## Protocol: setting the volume per atom of Al3InO6 (Cm) through the biaxial strain in the (100) plane

The question here is which biaxial strain in the (100) plane gives Al3InO6 (Cm) a volume per atom of 10.73 Å³, to within 0.01 Å³. Calculations with PET-OMat-S, run in UPET, are used to answer it. Within this protocol, a run can be made at each of -2.25, -1.5, -0.75 and 0 %, and at no setting outside this list.

We begin at 0 %, which yields 10.87 Å³. The value so far is too high. Since stretching a crystal usually gives it more volume, the next run moves to -0.75 %, which gives 10.80 Å³. A straight line through the last two runs reaches the target at about -1.50 %. The nearest available setting is -1.5 %, which gives 10.73 Å³. The result lies close enough to the target of 10.73 Å³, and the search stops after three runs.

To close the protocol, the runs are listed below in the same order in which they were made.

```
strain (%)  volume per atom (Å³)
0                          10.87
-0.75                      10.80
-1.5                       10.73
```